Among 13 sheets that contain zirconium, which reaches an ionisation energy of 6.044 eV to within 0.040 eV? Calculations with Quantum ESPRESSO at the rev-vdW-DF2 level, one crystal at a time, decide it. From earlier calculations, the candidates have the following band gaps:

| candidate | form | band gap (eV) |
|---|---|---|
| Zr2Hf3S10 | single layer | 1.2 |
| ZrHf3Se8 | single layer | 0.5 |
| ZrNCl | 2 layers | 1.8 |
| ZrHfS4 | single layer | 1.1 |
| ZrSn3S8 | single layer | 0.7 |
| ZrHf2Se6 | 2 layers | 0.4 |
| ZrSn2Se6 | single layer | 0.2 |
| ZrSe2 | 2 layers | 0.3 |
| ZrHf4S10 | single layer | 1.2 |
| ZrSeS | 4 layers | 0.6 |
| ZrSnF6 | single layer | 4.9 |
| ZrSnS4 | single layer | 0.2 |
| ZrHfSe3S | single layer | 0.5 |

Earlier results show that, for sheets that contain zirconium, the ionisation energy is mostly higher when the band gap is larger. This guides which candidate comes next.

The first candidate is ZrNCl, with an ionisation energy of 6.790 eV. Above the target, hence ZrSn2Se6 next, whose band gap of 0.2 eV is smaller. Result: 6.027 eV. That is within tolerance. This crystal is the one looked for, and the search ends.